The question is at which strain along [110] under uniaxial stress the density of SrCaRu2O6 (I-42m) reaches 5.82 g/cm³, within 0.01 g/cm³. I answered it with PET-OMat-S calculations in UPET. The runs are limited to -3, -1.5, 0, +1.5 and +3 %.

I started at −1.5 %. That gives 5.92 g/cm³. The current value is too high. The relevant fact here is that stretching a crystal usually lowers its density. Following it, the next setting is 0 %. That run gives 5.87 g/cm³. A linear estimate through the last two runs points to about +1.5 %. +1.5 % is the nearest setting available, and it gives 5.82 g/cm³. That is close enough to the target of 5.82 g/cm³, and I stopped there.